At which biaxial strain in the (0001) plane does the volume per atom of ZrMoCS (P-6m2) come to 13.970 Å³, within 0.010 Å³? We answer this with PBEsol calculations in VASP 6.6.1. Calculations are available only at -0.5, 0, +0.5 and +1 %.

The first run, at 0 %, gives 13.896 Å³. The value so far is too low. Since stretching a crystal usually gives it more volume, the next run used +1 %, which gave 14.055 Å³. A straight line through the two most recent points meets the target near +0.47 %. The run at +0.5 %, the nearest possible setting, yields 13.975 Å³. This result lies within the tolerance, which ends the search after three runs.